The question now is which of 12 crystals of space group P-3m1 has a formation energy of -3.5544 eV/atom, to within 0.0600 eV/atom. I calculate the formation energy with PET-MAD-S 1.6 in UPET 0.3.1, one candidate at a time.

I already know the mean atomic mass of all candidates. Here it is:

```
candidate   mean atomic mass (u)
ZrTa2C3                     81.5
Zr2NbN3                     52.9
Ca2SF2                      30.0
Mg2CdBi2                   115.8
Ca3LaSn2                    82.8
Zr3CN2                      52.3
ZrTaWC3                     82.0
SrHfCl2                     84.3
Li2AuCl3                    52.9
CuAu2                      152.5
Y2InN3                      55.8
AgAuPd6Sn4                 118.2
```

I rely on a pattern seen earlier for crystals of space group P-3m1: those with a higher mean atomic mass mostly show a higher formation energy.

For Y2InN3, the first candidate, I find -1.3225 eV/atom.

Too high, then. I move to Zr3CN2, whose mean atomic mass is lower at 52.3 u, and get -1.7187 eV/atom.

Since the value lies above the target, I choose a crystal with a lower mean atomic mass. This is Ca2SF2 (30.0 u), which gives -3.5355 eV/atom.

This is close enough to the target of -3.5544 eV/atom, so I stop here with this crystal after three runs.